To find the pressure that brings the minimum direct gap of Li2HfPbSe4 (Pmm2) to 1.250 eV (within 0.010 eV), I ran a series of HSE06@PBE calculations in GPAW. I took the crystal structures from an earlier relaxation with PBEsol and did not relax them again. My runs are limited to 0, 1, 2 and 3 GPa, with nothing in between.

My first run was at 0 GPa, which gives 1.302 eV. With the first run placed at one end of the range of settings and its result too high, all remaining candidates lie on a single side. Among them, 1 GPa comes next, and it gives 1.252 eV. That is within the tolerance, so I stopped there.